# Which of the crystals that contain iron has the volume per atom we want

Calculations with PBEsol in VASP, made one candidate at a time, are used to find which of 11 crystals that contain iron reaches a volume per atom of 11.678 Å³, within 0.300 Å³.

The mean atomic mass of each candidate is already known, and is listed below.

```
candidate      structure  mean atomic mass (u)
In8CdFe             C222                108.68
LaCeFe2Ge2          P4mm                 89.33
FeCoPd              I4mm                 73.73
Fe2Si3             P-4c2                 39.19
La4FeCuO8           Cmmm                 57.36
FeCuO2              C2/m                 37.85
Fe2BiPO6             R3m                 44.76
Fe6PdSn4            R-3m                 83.30
Be2Fe2CoNiSi2      P-4m2                 37.94
MnFeNi3Ir3         P-4m2                107.94
Mn3FeNiPd3          Imm2                 74.83
```

Among crystals that contain iron, a higher mean atomic mass has usually gone hand in hand with a larger volume per atom. That pattern steers the search. The search opens with FeCoPd, and the result is 12.336 Å³. The last result is too high. Going to a lower mean atomic mass means La4FeCuO8, with 57.36 u, and its result is 14.093 Å³. La4FeCuO8 goes the wrong way, which shows that the mean atomic mass alone does not decide the outcome. The search continues. To bring the value down, the next choice has a lower mean atomic mass: Fe2Si3, at 39.19 u, giving 11.654 Å³. With that result, the search has found its crystal, after three runs.